## Screening crystals that contain barium by band gap

The task is to pick from 11 crystals that contain barium the one whose band gap is 3.2 eV, to within 0.1 eV. Each candidate in turn is calculated with LDA, using GPAW 26.7.0. The table below shows the formation energy of each candidate, as found in earlier calculations.

| candidate | structure | formation energy (eV/atom) |
|---|---|---|
| BaCdFeH6 | F-43m | -0.302 |
| BaAgTeF | P4/nmm | -2.050 |
| BaCd2P2 | P-3m1 | -0.621 |
| BaSrHf2O6 | Amm2 | -3.696 |
| Ba4Zr3HfO12 | Im-3m | -3.691 |
| Ba2ZrSnO6 | Fm-3m | -3.164 |
| BaTiO3 | P4mm | -3.481 |
| BaSrZr2O6 | Pmm2 | -3.663 |
| Ba2TaAlO6 | P4/mmm | -3.346 |
| Ba2ScTaO6 | Fm-3m | -3.578 |
| Ba2TiTaO6 | P4/mmm | -3.421 |

A guide for crystals that contain barium: when the formation energy is higher, the band gap is mostly smaller. Earlier results show this.

Ba2TaAlO6 is tried first. Its band gap is 0.8 eV. This lies below the target. We move to a lower formation energy and pick Ba4Zr3HfO12 (-3.691 eV/atom). It gives 3.2 eV. This is the crystal we looked for.